### Tuning the band gap of AlGa5P6 (Cm) by strain along [010] under uniaxial stress

The band gap of AlGa5P6 (Cm) is to be brought to 1.365 eV, within 0.010 eV, by choosing the strain along [010] under uniaxial stress. The calculations use VASP 6.6.1 with PBE. Calculations can be done at -3, -2, -1 and 0 % and at no other setting.

Starting at −1 %, the result is 1.566 eV. Too high as it stands, the result leaves the direction open, so a second run is made at −2 %, giving 1.471 eV. A linear estimate from the last two runs puts the target at about −3.1 %. The nearest available setting, −3 %, gives 1.370 eV. The result lies close enough to 1.365 eV, so the search stops after three runs.